# Identifying a crystal with a given mean nearest-neighbour distance among crystals of space group P-4m2

The aim was to find, among 12 crystals of space group P-4m2, a crystal whose mean nearest-neighbour distance equals 2.4680 Å to within 0.0500 Å. Each candidate was calculated in turn using PET-OMat-S in UPET. The mean atomic mass, which is already known for every candidate, is listed below.

| candidate | mean atomic mass (u) |
|---|---|
| In6Sb5N | 109.3 |
| LuMgIn3Tl3 | 144.6 |
| Ba3Sr3Sn2S2 | 97.6 |
| Al2Ni2CuPt | 71.7 |
| In6Sb5As | 114.4 |
| YGaN2 | 46.7 |
| GaAlN2 | 31.2 |
| In6Sb5P | 110.7 |
| Mg4Te3S | 64.0 |
| V2AgSb3 | 95.8 |
| HfVRu2O8 | 46.6 |
| MgCdTe2 | 98.0 |

Earlier data for crystals of space group P-4m2 suggest that the mean atomic mass and the mean nearest-neighbour distance vary together: where the mean atomic mass is higher, the mean nearest-neighbour distance is mostly larger as well. The choice of candidates followed this pattern.

We began with In6Sb5P, for which the mean nearest-neighbour distance was calculated to be 2.8105 Å. The result lies above the target. The next candidate, Al2Ni2CuPt, has a lower mean atomic mass (71.7 u) and gave 2.4383 Å. Al2Ni2CuPt, at 2.4383 Å, fulfils the criterion, and the search concluded after two runs.